Which of 12 crystals that contain chlorine has a Debye temperature of 79.45 K, within 5.00 K? The Debye temperature is calculated with PET-OMat-S+D3(BJ) in UPET 0.3.1, one candidate at a time. The mean atomic mass of each candidate is already known:

```
candidate             mean atomic mass (u)
K2NiCl4 (P4/mmm)                     39.81
BaCl2 (P-62m)                        69.41
CsRbPb2Cl6 (Pmn2_1)                  84.55
Cs2NaYCl6 (Fm-3m)                    59.04
Cs2Ca2BrCl5 (I4/mmm)                 60.31
CsSrI2Cl (Pm)                       101.96
Cs2NaScCl6 (Fm-3m)                   54.65
Cs2BrCl (R-3m)                       95.29
Cs2NaAlCl6 (Fm-3m)                   52.85
Rb2Au2I3Cl3 (P1)                    105.19
Li2HCl (R-3m)                        12.58
LiAgCl2 (R3m)                        46.43
```

Guide for the choice: in earlier results for crystals that contain chlorine, the Debye temperature was mostly lower where the mean atomic mass was higher. Starting with CsRbPb2Cl6, the Debye temperature comes out at 142.04 K. Above the target. Next is CsSrI2Cl, whose mean atomic mass is higher at 101.96 u, with a result of 114.77 K. Since that is too high, Rb2Au2I3Cl3, with a higher mean atomic mass of 105.19 u, is next. Result: 82.93 K. That is the crystal sought. Search complete after three runs.